# Screening crystals that contain tin for a target longitudinal speed of sound

This search looks for a crystal with a longitudinal speed of sound of 7.516 km/s, within 0.100 km/s, among 9 crystals that contain tin. The longitudinal speed of sound is calculated with SevenNet-0 in SevenNet 0.13.0, one candidate at a time. The following table lists the volume per atom of each candidate. These values come from earlier calculations.

```
candidate    structure  volume per atom (Å³)
Sn3TeSe2         P-3m1                  29.4
Li2SnTe3            Cm                  32.7
Ge3Sn3N8            Cc                  14.9
Ba2ZrSnO6       P4/mmm                  15.1
Si5Ge3SnC3          Cm                  15.8
SnPb6Se7           R-3                  29.8
Cu2SnPbTe4         I-4                  33.5
Ti2NbSnO8         Imm2                  11.6
Ba4HfSn3O12      Im-3m                  14.7
```

For crystals that contain tin, earlier results show a trend. Where the volume per atom is larger, the longitudinal speed of sound is mostly lower. The choice of candidates follows this trend.

The first calculation is for Ba2ZrSnO6. The longitudinal speed of sound is 6.356 km/s. The result lies below the target. The search moves to a smaller volume per atom. The next candidate is Ti2NbSnO8, with 11.6 Å³. It yields 7.462 km/s. This crystal is the one that was looked for. The search ends here.